I sought the strain along [1-100] under uniaxial stress at which the mean nearest-neighbour distance of AlIn3As2P2 (R3m) reaches 2.5199 Å within 0.0004 Å, using PET-MAD-S 1.6 calculations in UPET. Calculations can be carried out only at the following settings: -1.5, -0.75, 0, +0.75 and +1.5 %.

I started the search at 0 %, which gave 2.5229 Å. It is known that stretching a crystal usually moves its atoms apart. As my value so far was too high, I moved to −1.5 %, where the calculation gave 2.5158 Å. A straight line through the last two runs reaches the target at about −0.63 %. The nearest available setting is −0.75 %, which gave 2.5199 Å. This lies within the tolerance around the target of 2.5199 Å, so I ended the search after three runs.